Selecting one of the crystals that contain gallium by its minimum direct gap

The search looks among 14 crystals that contain gallium for one with a minimum direct gap of 1.564 eV, within 0.090 eV. Each candidate is calculated in turn with PBE in FLEUR. The geometries come from an earlier relaxation with PBEsol.

For all candidates, the mean atomic mass is known in advance. The values are as follows.

```json
[
  {"candidate": "Ga3As2P", "structure": "Imm2", "mean atomic mass (u)": 65.00},
  {"candidate": "Al2GaN3", "structure": "P-3m1", "mean atomic mass (u)": 27.62},
  {"candidate": "ZnGa2O4", "structure": "spinel", "mean atomic mass (u)": 38.40},
  {"candidate": "SrGaSnH", "structure": "P3m1", "mean atomic mass (u)": 69.27},
  {"candidate": "Al5GaAg6O12", "structure": "P-31m", "mean atomic mass (u)": 43.49},
  {"candidate": "ScAlGaN3", "structure": "I4mm", "mean atomic mass (u)": 30.61},
  {"candidate": "AlGaSbP", "structure": "R3m", "mean atomic mass (u)": 62.36},
  {"candidate": "Sc2GaN3", "structure": "P3m1", "mean atomic mass (u)": 33.61},
  {"candidate": "GaBSbAs", "structure": "R3m", "mean atomic mass (u)": 69.30},
  {"candidate": "Ga2InAsP2", "structure": "P3m1", "mean atomic mass (u)": 65.19},
  {"candidate": "Al2GaAsP2", "structure": "P3m1", "mean atomic mass (u)": 43.43},
  {"candidate": "GaTlTe2", "structure": "I4/mcm", "mean atomic mass (u)": 132.33},
  {"candidate": "Sc2GaInN4", "structure": "I4/mmm", "mean atomic mass (u)": 41.31},
  {"candidate": "GaInN2", "structure": "R-3m", "mean atomic mass (u)": 53.14}
]
```

The search was guided by earlier results for crystals that contain gallium. In these, the minimum direct gap is mostly smaller where the mean atomic mass is higher.

First, Al2GaN3 is tried. It gives a minimum direct gap of 4.013 eV.

The result is too high. The next crystal, GaBSbAs, has a higher mean atomic mass of 69.30 u. It yields 0.843 eV.

By a linear estimate, the target lies at a mean atomic mass of about 59.82 u. The nearest candidate left is AlGaSbP (62.36 u). It gives 0.451 eV.

AlGaSbP does not follow the rule of thumb. Its result lies further from the target. Other factors besides the mean atomic mass play a part. The search continues. Since the value is too low, the next candidate is Sc2GaN3, with a lower mean atomic mass of 33.61 u. Its result is 2.453 eV.

A straight line through the two latest results points to a mean atomic mass near 46.38 u. Al5GaAg6O12 has a mean atomic mass of 43.49 u, the closest among those left. The result is 1.591 eV.

The crystal meets the condition. The search took five runs.